### Search for a target maximum zone-centre phonon frequency without LO shift among crystals of space group P6/mmm

This section searches 9 crystals of space group P6/mmm for one whose maximum zone-centre phonon frequency without LO shift is 177.9 cm⁻¹, within 20.0 cm⁻¹. Each candidate is calculated separately with MACE-MPA-0 in MACE.

The mean nearest-neighbour distance of each candidate, known from earlier calculations, is listed in the following table.

```
candidate	mean nearest-neighbour distance (Å)
Cs2Mg3SeN2	2.5713
CeYNi6B4	2.2612
BaAu5	2.9351
CeIr5	2.7253
NbCo6Ge6	2.4382
NbRh6Ge6	2.5296
NbIr6Ge6	2.5583
BaHfIr6Si4	2.5573
TlPb2	3.3359
```

The choice was guided by a trend found in earlier results for crystals of space group P6/mmm: where the mean nearest-neighbour distance is larger, the maximum zone-centre phonon frequency without LO shift is mostly lower.

The first candidate is Cs2Mg3SeN2, with a calculated maximum zone-centre phonon frequency without LO shift of 832.0 cm⁻¹.

Since the result is too high, TlPb2 is chosen next for its larger mean nearest-neighbour distance of 3.3359 Å. Its calculated value is 76.6 cm⁻¹.

Since the result is too low, BaAu5 is chosen next for its smaller mean nearest-neighbour distance of 2.9351 Å. Its calculated value is 125.8 cm⁻¹.

This result is too low, so a crystal with a smaller mean nearest-neighbour distance is taken next: CeIr5, with 2.7253 Å. It gives 188.5 cm⁻¹.

This crystal is therefore the one sought.